Among 11 crystals of the Cu3Au type that contain iron, one with a Debye temperature of 451.6 K, within 8.0 K, is sought. Candidates are calculated one at a time with PBEsol in VASP.

Already known for each candidate is the mean atomic mass, listed as follows.

```
candidate  mean atomic mass (u)
Mn3Fe                        55
Fe3Ag                        69
Fe3Mo                        66
TaFe3                        87
FeRu3                        90
Fe3Ge                        60
FeNi3                        58
Fe3Sb                        72
NbFe3                        65
Fe3Sn                        72
FePd3                        94
```

In crystals of the Cu3Au type that contain iron, as earlier results show, the Debye temperature mostly falls as the mean atomic mass rises, being lower where the mean atomic mass is higher, and the choice follows this.

For Fe3Sn, the first candidate, the Debye temperature comes out as 391.5 K. The result is too low, which points to a lower mean atomic mass. The next candidate is therefore NbFe3, with a mean atomic mass of 65 u, and it gives 456.7 K. The crystal sought is thus found, its value meeting the target of 451.6 K within the tolerance.